In this section, the biaxial strain in the (001) plane was sought at which the density of Nb2O5 (Pmmn) reached 4.148 g/cm³ to within 0.010 g/cm³. The runs were made with SevenNet-l3i5 in SevenNet. No settings other than -1.2, 0, +1.2 and +2.4 % could be used for the runs.

The first run, at 0 %, gave 4.290 g/cm³.

Because stretching a crystal usually lowers its density, and the value up to this point was too high, +1.2 % was taken as the next setting. It yielded 4.218 g/cm³.

The last two runs, joined by a straight line, pointed to about +2.4 %. The next run was therefore made at +2.4 %, the nearest setting available, and gave 4.143 g/cm³.

Since the value was within the tolerance, the search concluded, having required three runs in all.

The following table gathers all the runs in the order in which they were made.

| strain (%) | density (g/cm³) |
|---|---|
| 0 | 4.290 |
| 1.2 | 4.218 |
| 2.4 | 4.143 |